MnCoNi3Pd3 (P4mm): finding the strain along [001] under uniaxial stress that gives a chosen transverse strain

We want to find the strain along [001] under uniaxial stress at which MnCoNi3Pd3 (P4mm) has a transverse strain of 0.8 %, allowing a tolerance of 0.1 %. The calculations use PBE in VASP. The available settings for this search are -2, -1, +1 and +2 %, so the answer has to be taken from these alone.

Starting at -1 %, we obtain 0.4 %. With the value too low, the choice of the next setting follows from the fact that a crystal that is stretched in one direction usually shrinks across it. Accordingly, -2 % is tried next, and it yields 0.8 %. This lies within the tolerance, which completes the search.